At which pressure does the mean nearest-neighbour distance of ZnGa2Ni (P-3m1) equal 2.3978 Å, within 0.0020 Å? AM05 calculations in VASP are used to answer this. Runs are available at 0, 2, 4 and 6 GPa and at no intermediate or further settings.

The first calculation is done at 6 GPa and gives 2.3779 Å. It is known that pressure usually brings the atoms closer together. With the current value too low, this points to 4 GPa as the next setting. The run gave 2.3876 Å. A straight line through the last two runs reaches the target at about 1.9 GPa. The nearest available setting is 2 GPa, which gives 2.3983 Å. The result is within the tolerance, which ends the search. In total, three runs were needed.